Which of 8 crystals that contain selenium has a density of states near the Fermi level of 0.985 states/eV per atom, within 0.020 states/eV per atom? Density of states near the Fermi level is calculated for one candidate at a time with LDA in GPAW. The calculations use structures previously relaxed with PBE.

The following table lists the known mean atomic mass of each candidate.

```
candidate           mean atomic mass (u)
RuMoTe2Se2 (P2/m)                 101.69
NiCuSe2 (P3m1)                     70.05
Cu2TeSe (P-6m2)                    83.42
Rb2HfCdSe4 (P-6m2)                 97.22
Ti3P2Se3 (P-62m)                   55.31
PdTeSe (C2/m)                     104.33
Cd3SeC (Pmmm)                      85.64
NaVSe2 (R-3m)                      57.97
```

Among crystals that contain selenium, a higher mean atomic mass has mostly gone with a lower density of states near the Fermi level in earlier results, and the search uses this.

First calculated: PdTeSe, with a density of states near the Fermi level of 0.461 states/eV per atom. Below target. A candidate with a lower mean atomic mass is taken: NiCuSe2, mean atomic mass = 70.05 u, giving 0.982 states/eV per atom. This crystal fits the search, which ends after two runs.